**Tuning the density of ScAlGa2N4 (P3m1) by share of Ga replaced by B**

For ScAlGa2N4 (P3m1), at which share of Ga replaced by B does the density come to 3.90 g/cm³ within 0.05 g/cm³? This is settled by PBEsol calculations in the unnamed code. For reference, the available settings are 0, 16.7, 66.7, 83.3 and 100 %, and no others.

A first calculation at 100 % comes out at 3.46 g/cm³.
As the opening run used the end-most setting and the result was too low, the search can only go one way from here. 83.3 % gave 3.75 g/cm³.
Right direction, too short a step. Moving on to 16.7 % gives 4.56 g/cm³.
By a linear estimate the target sits at about 71 %, so the next run is at the nearest available setting, 66.7 %. Result: 4.02 g/cm³.
Search ends without a match. The target of 3.90 g/cm³ falls between the results for 66.7 % and 83.3 %, adjacent settings, and both miss by more than the tolerance. Best available: 66.7 %, giving 4.02 g/cm³. Linear interpolation puts the target at roughly 74 %.